The question here is which pressure gives NaInSe2 (R-3m) an elastic constant C11 of 95 GPa, within 1 GPa. I calculated it with PBEsol in Quantum ESPRESSO. Runs are possible at 0, 1, 2 and 4 GPa and at no other settings.

I started at 0 GPa, which gives 88 GPa. Since the starting setting was already an extreme one and the result was too low, I could only move in one direction. The next run, with 1 GPa, gives 95 GPa. That is close enough to 95 GPa, so I ended the search here.